Which of these 12 crystals of space group P-43m has a minimum optical phonon frequency of 59 cm⁻¹, within 10 cm⁻¹? We'll check them one by one, using LDA in CP2K 2026.2. Earlier calculations gave the bulk modulus for every candidate. The table lists them.

| candidate | bulk modulus (GPa) |
|---|---|
| Si3Sn5 | 59.8 |
| Si3Ge5 | 82.6 |
| Al4P3N | 105.7 |
| Al4As3P | 77.8 |
| In3BN4 | 182.4 |
| Cd3HgSe4 | 56.0 |
| Si5Sn3 | 72.6 |
| InB3P4 | 129.5 |
| B4AsN3 | 277.6 |
| Si7Sn | 87.6 |
| B4P3N | 200.0 |
| Rb4TiSe4 | 20.1 |

We look at earlier results for crystals of space group P-43m. Those with a higher bulk modulus mostly show a higher minimum optical phonon frequency. So we choose with that in mind. First candidate: Rb4TiSe4. Result: 28 cm⁻¹. Below target. Next is Si3Sn5, whose bulk modulus is higher, at 59.8 GPa. We get 56 cm⁻¹. Good. This is the crystal we wanted.